### Selection among crystals with the zinc-blende structure that contain carbon by bulk modulus

This section searches 9 crystals with the zinc-blende structure that contain carbon for a bulk modulus of 156 GPa within 3 GPa, calculating one candidate after another with MACE-MPA-0 in MACE 0.3.16. Values of mean nearest-neighbour distance for the candidates, from earlier calculations:

| candidate | mean nearest-neighbour distance (Å) |
|---|---|
| GeC | 2.0023 |
| MoC | 2.0205 |
| HfC | 2.1820 |
| TiC | 2.0404 |
| SnC | 2.1854 |
| SiC | 1.8994 |
| ZrC | 2.1970 |
| TaC | 2.0777 |
| NbC | 2.0948 |

In earlier results for crystals with the zinc-blende structure that contain carbon, the bulk modulus mostly falls as the mean nearest-neighbour distance rises: a larger mean nearest-neighbour distance goes with a lower bulk modulus. The candidates are chosen accordingly.

The first candidate is SnC, with a bulk modulus of 134 GPa. The value is below the target, which calls for a smaller mean nearest-neighbour distance. NbC, at 2.0948 Å, gives 136 GPa. Since the value lies below the target, TiC is chosen for its smaller mean nearest-neighbour distance of 2.0404 Å. It yields 202 GPa. A straight line through the last two results puts the target at a mean nearest-neighbour distance of about 2.0783 Å. Of the crystals left, TaC comes nearest, with 2.0777 Å, and gives 157 GPa. This crystal is the one sought, and the search ends after four runs.